The question was which biaxial strain in the (001) plane gave LaAlO3 (cubic perovskite) a strain normal to the plane of 1.2 %, within 0.2 %. It was answered with calculations using optB86b-vdW in VASP. The set of settings at which runs could be made was restricted to -2, -1, +1 and +2 %.

The first run, at -2 %, gave 1.5 %. Because a crystal that is stretched in a plane usually gets thinner across it, a result that was too high indicated which side to search next. The workflow ran +1 % and obtained -0.7 %. Because the target lay between the results for -2 % and +1 %, the search continued at -1 %. This gave 0.7 %. Between the neighbouring settings -2 % and -1 % the result crossed the target of 1.2 %, but neither setting gave a value within the tolerance, so no setting was found. The closest was -2 % at 1.5 %. On a straight line between the two results, the target was reached at about -1.6 %.